Adjusting pressure to obtain a given mean nearest-neighbour distance for LiRh2As (Heusler)

This section determines the pressure at which LiRh2As (Heusler) attains a mean nearest-neighbour distance of 2.537 Å, within 0.003 Å, using PET-OMat-S calculations carried out in UPET. Calculations are available at 0, 3, 6 and 12 GPa and at no other settings.

We begin at 0 GPa, where the calculation yields 2.568 Å. It is known that pressure usually brings the atoms closer together. Given a value that is too high, the search turns to 6 GPa, where the result is 2.537 Å. This lies within the tolerance of the target, and the search ends after two runs.